To find out which biaxial strain in the (001) plane brought the density of states near the Fermi level of NbO2 (I4_1/amd) to 0.232 states/eV per atom (within 0.005 states/eV per atom), I did a series of calculations in Quantum ESPRESSO 7.5 with WC. Before these runs, the structures had already been relaxed with PBEsol. The set of settings open to calculation was -3, -1.5, 0, +1.5 and +3 %, and nothing else.

At +1.5 %, the first result was 0.276 states/eV per atom.

The value was above the target, but a single run gave no direction, so I tried +3 % as well. That gave 0.315 states/eV per atom.

A linear estimate from the previous two points gave about -0.2 %. I ran the nearest available setting, 0 %, which gave 0.246 states/eV per atom.

The last step had gone the right way but not far enough, so the next run was at -3 %, further on. It gave 0.203 states/eV per atom.

Drawing a straight line through the last two results put the target at roughly -1.0 %, so I ran the closest available setting, -1.5 %. It gave 0.222 states/eV per atom.

I stopped once it was clear that no setting would work. -1.5 % and 0 % are neighbours, and their results enclosed 0.232 states/eV per atom, but neither came within the tolerance. A straight line through the two results crosses the target at about -0.9 %. The closest actual result was 0.222 states/eV per atom, for -1.5 %.